Among 10 crystals that contain nitrogen, we seek a crystal whose effective hole mass equals 0.44 mₑ to within 0.01 mₑ. Candidates are calculated one after the other with optB88-vdW, using SIESTA. Earlier calculations provide the minimum direct gap for all candidates. These values are collected below.

```
candidate         minimum direct gap (eV)
ScGaN2 (R-3m)                         2.6
AlGa2N3 (P6_3mc)                      2.3
GaBN2 (R3m)                           3.3
YGaN2 (R-3m)                          1.6
BN (wurtzite)                         8.4
H3Se2C4NO (P-1)                       0.6
InBN2 (R3m)                           0.8
ZnSiN2 (Pna2_1)                       3.8
YScAlN3 (P3m1)                        1.6
Y6ScInN8 (P2/m)                       0.5
```

In earlier results for crystals that contain nitrogen, the minimum direct gap and the effective hole mass mostly rise together, a larger minimum direct gap corresponding to a larger effective hole mass. This trend directs the search.

Starting with YGaN2, one obtains 0.67 mₑ.

Too high a result calls for a smaller minimum direct gap. The candidate Y6ScInN8, at 0.5 eV, gives 0.44 mₑ.

This is the crystal that was looked for, and the search stops here.